The strain along [010] under uniaxial stress at which the uniaxial stress of ZrHf2TaSe8 (P2/m) reaches -1.26 GPa, within 0.10 GPa, is sought by calculations with r2SCAN+D3(BJ) in VASP. No settings other than -1, -0.5, +0.5 and +1 % were considered in the runs.

A first run at -0.5 % gives -0.68 GPa. So far the value is too high. -1 % is tried next, since more stretching needs more tensile stress. It gives -1.32 GPa. The target of -1.26 GPa is met at -1 %, with -1.32 GPa, after two runs.